Search over biaxial strain in the (0001) plane for a chosen volume per atom of WMoSeS3 (P3m1)

This search looks for the biaxial strain in the (0001) plane at which the volume per atom of WMoSeS3 (P3m1) equals 18.3 Å³ within 0.1 Å³. Each run is a PBE+D3(BJ) calculation in GPAW. Calculations can be run at -1.2, 0, +1.2 and +2.4 %, but not at values in between or beyond these.

The first run, at 0 %, gives 17.9 Å³.

The value so far is too low. Since stretching a crystal usually gives it more volume, I moved to +2.4 %, which gave 18.6 Å³.

Drawing a straight line through the last two points, I expect the target at about +1.4 %. The run at +1.2 %, the nearest setting, gives 18.3 Å³.

The value is within the tolerance, which completes the search in three runs.